At which thickness of a film with (110) faces does the minimum direct gap of InN (zinc blende) hit 0.60 eV, within 0.05 eV? We find out by running r2SCAN calculations in GPAW 26.7.0. We can run the calculations at 3.5, 7.1, 10.6 and 14.1 Å and at no other settings.

We start at 7.1 Å and get 0.80 eV. That is too high, and one run does not show which way to move, so the second run goes at 3.5 Å. It gives 1.34 eV.

That was the wrong direction, so the following run is at 14.1 Å instead. It gives 0.43 eV. Between 7.1 Å and 14.1 Å is where the target must be, so 10.6 Å is next. That run gives 0.58 eV. This one is within tolerance. 10.6 Å gives 0.58 eV against a target of 0.60 eV, found in four runs.